We search 9 crystals of three elements for a band gap of 4.953 eV, within 0.200 eV, using PBE calculations in VASP 6.6.1, one candidate after another. Structures were not relaxed with the method used here but earlier, with PBEsol. Known in advance is the mean atomic mass of each candidate, as listed here:

```json
[
  {"candidate": "YNbO4", "structure": "P2_1", "mean atomic mass (u)": 41},
  {"candidate": "Hf4Co7Ge6", "structure": "Im-3m", "mean atomic mass (u)": 92},
  {"candidate": "Zr3HfO8", "structure": "P-4m2", "mean atomic mass (u)": 48},
  {"candidate": "HfNiMo", "structure": "Imma", "mean atomic mass (u)": 111},
  {"candidate": "Cd4TeSe3", "structure": "P6_3mc", "mean atomic mass (u)": 102},
  {"candidate": "Y3AlO6", "structure": "R3", "mean atomic mass (u)": 39},
  {"candidate": "YAl3O6", "structure": "R3", "mean atomic mass (u)": 27},
  {"candidate": "CdSO4", "structure": "Pmn2_1", "mean atomic mass (u)": 35},
  {"candidate": "Mg2SiO4", "structure": "spinel", "mean atomic mass (u)": 20}
]
```

The choice is guided by earlier results for crystals of three elements, where a smaller band gap is mostly found together with a higher mean atomic mass. The search begins with CdSO4, whose band gap is 3.379 eV. Since the result is too low, we pick a crystal with a lower mean atomic mass, namely Mg2SiO4 (20 u), and get 4.939 eV. This crystal matches the target of 4.953 eV within the tolerance, so it is the one we were looking for.